For CdSe (wurtzite), which share of Cd replaced by Be gives a lattice parameter c of 6.9617 Å? A result within 0.0070 Å counts. We find out with HSE06 in VASP. The calculations can be done at 0, 5.56, 12.5 and 25 %. No other settings are available.

The first run, at 0 %, gives 7.0884 Å. Since the first setting was at the end of the list and gave a value that is too high, the remaining settings all lie on one side. We take 5.56 %. The result is 7.0302 Å. A straight line through the last two points meets the target at roughly 12.1 %. So we try 12.5 % next. The result is 6.9614 Å. That falls within the tolerance. We are done after three runs.